The target here is a volume per atom of 30.7 Å³ for InAs (zinc blende), accepted within 0.5 Å³. Runs at different values of the share of As replaced by Bi are calculated with r2SCAN in the unnamed code until one meets it. No run can be made at settings other than 0, 25, 50, 75 and 100 %.

At 75 %, the first calculation gives 35.8 Å³.
The result lies above the target. With only one run, the direction is not yet known, so the next run is placed at 100 %. It gives 38.6 Å³.
A linear estimate from the last two results places the target near 29 %. The next run is therefore at 25 %, the closest setting available, and it gives 30.8 Å³.
This value matches 30.7 Å³ within the tolerance, which ends the search.